## Matching a target maximum zone-centre phonon frequency without LO shift among crystals of space group P4/mmm

We look for a maximum zone-centre phonon frequency without LO shift of 792.8 cm⁻¹, within 20.0 cm⁻¹, among 9 crystals of space group P4/mmm. Each candidate is calculated in turn with r2SCAN in the unnamed plane-wave code. Earlier calculations give the following values of volume per atom for the candidates.

| candidate | volume per atom (Å³) |
|---|---|
| CaZr2SnO6 | 14.1 |
| Hf2AlCu | 17.5 |
| NaCa2Nb3O10 | 14.1 |
| ZnSnPF | 18.8 |
| Mg5ZnSe6 | 20.2 |
| Cd2TeS | 24.4 |
| La2CuPd | 24.5 |
| Al6WMo | 14.9 |
| Ti2AlRu | 15.1 |

Among crystals of space group P4/mmm, a larger volume per atom has mostly gone with a lower maximum zone-centre phonon frequency without LO shift in earlier results. The search uses this to pick candidates.

The first candidate is Cd2TeS, with a maximum zone-centre phonon frequency without LO shift of 168.2 cm⁻¹.

The value falls short, so the next choice is Ti2AlRu, with a smaller volume per atom of 15.1 Å³. It comes out at 329.4 cm⁻¹.

Since the value lies below the target, we take CaZr2SnO6, whose volume per atom is smaller at 14.1 Å³. Its result is 792.7 cm⁻¹.

The result is within the tolerance. This is the crystal we were searching for.